The question for TiC (rock salt) is at which isotropic strain its volume per atom reaches 11.08 Å³, within 0.02 Å³. I am answering it with r2SCAN calculations in the unnamed code. My runs are restricted to -2.38, -1.19, -0.8, 0, +2.86, +3.02 and +5.97 %.

At 0 % I get 10.13 Å³.

The value so far was too low. Since a stretched lattice has more volume per atom, I moved to +3.02 %, on the side this points to, and obtained 11.08 Å³. This meets the target within the tolerance, so I concluded the search after two runs.